The task is to find the share of Ba replaced by Sr that gives Ba3Si6N2O12 (P-3) a volume per atom of 13.34 Å³. The result may differ from the target by 0.05 Å³. Each run uses PBEsol in VASP 6.6.1. We can run calculations at the following settings only: 0, 33.3, 66.7 and 100 %.

The first run is at 0 %. It gives 13.66 Å³.

With the starting setting at the edge of what is available and its result above the target, the search can only proceed in one direction. It moves to 33.3 %, where the calculation returns 13.32 Å³.

That meets the target of 13.34 Å³. No further runs are needed.